Calculations with SevenNet-l3i5 in SevenNet, one candidate at a time, are to find which of 12 crystals that contain zinc has a formation energy of −0.85 eV/atom within 0.09 eV/atom.

Earlier calculations give the volume per atom of each candidate, as listed in the table below.

\begin{tabular}{lrr}
\hline
candidate & structure & volume per atom (Å³) \\
\hline
Ca4ZnO5 & R-3m & 13.28 \\
MgZnBr4 & Cmmm & 28.00 \\
KNaZn2F6 & Fm-3m & 13.71 \\
Mg3Zn5O8 & P3m1 & 12.34 \\
MgZnO2 & P-4m2 & 12.33 \\
ZnGeO3 & C2/c & 12.55 \\
Zn2SiGeP4 & I-4 & 19.97 \\
MgZn3O4 & P3m1 & 12.37 \\
MgZn4Se5 & R3m & 24.29 \\
YZn & CsCl type & 23.00 \\
Zn2Sn2C3 & R3m & 14.59 \\
Ca3ZnO4 & Pmm2 & 15.47 \\
\hline
\end{tabular}

Since earlier results for crystals that contain zinc mostly pair a larger volume per atom with a higher formation energy, the search is steered accordingly.

The calculation for MgZnO2, taken first, yields −2.02 eV/atom. The result is too low, which points to a larger volume per atom. The next candidate is therefore Ca3ZnO4, with a volume per atom of 15.47 Å³, and it gives −2.47 eV/atom. Against expectation from the volume per atom, the result for Ca3ZnO4 lies further from the target. Further candidates follow. Since the result is too low, MgZn4Se5 is taken next, with its larger volume per atom of 24.29 Å³. It gives −0.82 eV/atom. The result meets the target of −0.85 eV/atom within the tolerance, so this is the crystal sought.